We set out to find which of 12 crystals that contain sulfur has a band gap of 0.5 eV, within 0.1 eV, calculating the band gap with SG4 in VASP for one candidate at a time. The geometries entering these calculations come from an earlier relaxation with r2SCAN+D3(BJ).

We started from the known mean atomic mass of all candidates, given in the table below.

| candidate | structure | mean atomic mass (u) |
|---|---|---|
| TiSn2Se2S4 | C2/m | 63.50 |
| H2C7S6 | P-1 | 18.56 |
| H2C3S2 | P2_1/c | 14.60 |
| GaInS3 | Cmc2_1 | 56.14 |
| H2C5S2BrN2 | P2_1/c | 19.51 |
| HfSn2Se2S4 | C2/m | 78.01 |
| PtSn2Se2S4 | C2/m | 79.85 |
| ZrPt2S6 | P-31m | 74.86 |
| Zr2PtS6 | P-31m | 63.32 |
| CS2 | Pbcn | 25.38 |
| ZrS2 | CdI2 type | 51.78 |
| PtS2 | CdI2 type | 86.40 |

Since earlier work on crystals that contain sulfur found that a higher mean atomic mass usually accompanies a smaller band gap, the candidates were chosen with this in mind.

We began with CS2 and obtained a band gap of 2.8 eV. Since the value lay above the target, the next candidate was PtS2, which has a higher mean atomic mass of 86.40 u, and its calculation returned 0.6 eV. The search therefore stopped with this crystal as the one being looked for.